Crystals that contain nitrogen: search for a given band gap

We searched 13 crystals that contain nitrogen for one with a band gap of 2.9 eV (within 0.1 eV). Candidates were calculated one after another with WC in GPAW. We did not relax the structures again. They had been relaxed earlier with PBE.

We used the known mean atomic mass of the candidates, listed here.

```
candidate	structure	mean atomic mass (u)
AlN	wurtzite	20
Al6GaBN8	P-42m	22
Al4B4P7N	Cm	24
Ga2InN3	R3	49
InAlN2	Cm	42
Sc3AlGa2N6	P3m1	32
Y5GaN6	P3m1	50
TaNbN2	P-6m2	75
CrMoCN	R3m	43
Ga4PN3	P-43m	44
AlGaBN3	C222_1	25
VN	rock salt	32
CrWCN	R3m	65
```

Earlier results for crystals that contain nitrogen showed that those with a higher mean atomic mass mostly have a smaller band gap. This guided the choice of candidates.

For Y5GaN6, the first candidate, the result was 0.8 eV. Since the result was too low, we chose AlGaBN3, with a lower mean atomic mass (25 u). Its result was 2.9 eV. This crystal met 2.9 eV, which ended the search after two runs.